The goal is to find the biaxial strain in the (0001) plane at which the band gap for Ge3N4 (P31c) comes to 2.0 eV, within 0.1 eV. I ran LDA calculations in VASP at several settings. We can only run at 0, +1.5, +3 and +4.5 %, which means the closest match among those is the best we can report.

The first setting tried is 0 %, which gives 2.3 eV. That first value was too high, and because it came from the setting at the edge of the range, there's just one direction left to try. +3 % came next and gave 1.6 eV.

The linear estimate from the last two runs is about +1.3 %. I used the nearest available setting, +1.5 %, and got 2.0 eV. This one is inside the tolerance, which ends the search.